Finding the biaxial strain in the (001) plane that gives NaCl (rock salt) a set minimum direct gap

At which biaxial strain in the (001) plane does the minimum direct gap of NaCl (rock salt) come to 6.549 eV, within 0.010 eV? We find out with HSE06 in VASP 6.6.1. We take the structures as relaxed with PBEsol. Only a fixed set of settings is available: -1.5, -0.75, 0, +0.75 and +1.5 %.

The first run, at -1.5 %, gives 6.703 eV. The first run used a setting at one end of the range and gave a value that is too high. Only settings on one side remain. The next run therefore uses -0.75 %, which gives 6.655 eV. The last two runs give a linear estimate of about +0.91 %. We choose +0.75 %, the closest setting, and find 6.555 eV. We are within the tolerance now, and the search stops after three runs.